# Data on crystals of space group Imm2 that contain phosphorus: selection by maximum zone-centre phonon frequency without LO shift

Among 14 crystals of space group Imm2 that contain phosphorus, a crystal with a maximum zone-centre phonon frequency without LO shift of 379.8 cm⁻¹, within 7.0 cm⁻¹, is sought. Calculations with MACE-MPA-0 in MACE 0.3.16 are carried out for one candidate after another.

Listed below, for each candidate, is the volume per atom as obtained in earlier calculations.

| candidate | volume per atom (Å³) |
|---|---|
| In3BiAsP | 31.681 |
| GaB2P3 | 13.976 |
| Ga5Sb4P | 27.722 |
| In3AsP2 | 27.568 |
| Al3BiAsP | 24.983 |
| GaIn4AsP4 | 26.047 |
| InB2P3 | 15.296 |
| Ta2AsP | 16.506 |
| Al4InAs2P3 | 22.735 |
| Al3Ga2AsP4 | 21.266 |
| TaVP2 | 14.388 |
| Ga7AsP6 | 21.248 |
| Ga2B3P5 | 14.610 |
| In3As2P | 28.528 |

For crystals of space group Imm2 that contain phosphorus, earlier results indicate that the maximum zone-centre phonon frequency without LO shift mostly falls as the volume per atom rises. Candidates were therefore chosen on this basis.

The first candidate is In3BiAsP, and its maximum zone-centre phonon frequency without LO shift comes out as 272.1 cm⁻¹. Since the value is too low, a candidate with a smaller volume per atom is chosen. Al4InAs2P3 (22.735 Å³) gives 419.0 cm⁻¹. The straight line through the two latest results indicates a volume per atom of about 25.122 Å³. Among those left, Al3BiAsP, at 24.983 Å³, is nearest. It yields 384.0 cm⁻¹. The target 379.8 cm⁻¹ is thereby met, so this crystal was taken as the one looked for.